Mean nearest-neighbour distance of CsPbBr3 (cubic perovskite) as a function of pressure

CsPbBr3 (cubic perovskite): vary pressure until the mean nearest-neighbour distance is 3.024 Å (tolerance 0.008 Å). Calculated with PBEsol using Quantum ESPRESSO. Runs are available only at 0, 1.5, 3 and 4.5 GPa.

The first calculation, at 0 GPa, gives 3.174 Å. 3 GPa was chosen next because pressure usually brings the atoms closer together and the value so far is too high. It gives 3.062 Å. A line through the last two results gives about 4.0 GPa. Nearest setting is 4.5 GPa, result 3.022 Å. That meets the tolerance. No further runs needed.